For Ga3AlN4 (Pm), we look for the biaxial strain in the (001) plane at which the minimum direct gap equals 2.501 eV within 0.009 eV. Each run uses RPBE in Quantum ESPRESSO. We take the crystal structures from relaxations carried out beforehand with PBE. We can run the calculation only at -3, -2, -1 and 0 %.

The first run, at 0 %, gives 2.327 eV. The search begins at one end of the available settings. The result lies below the target, which points the search inward. The run with -1 % follows and gives 2.399 eV.

A straight line through the two latest runs meets the target near -2.4 %. The closest setting on offer is -2 %. It returns 2.459 eV. The last two runs, joined by a straight line, point to roughly -2.7 %. We choose -3 %, the nearest available setting, and find 2.506 eV. This lies within the tolerance, and the search ends after four runs.

The table that follows records each of these runs, arranged in the order in which they took place.

```
strain (%)  minimum direct gap (eV)
0                             2.327
-1                            2.399
-2                            2.459
-3                            2.506
```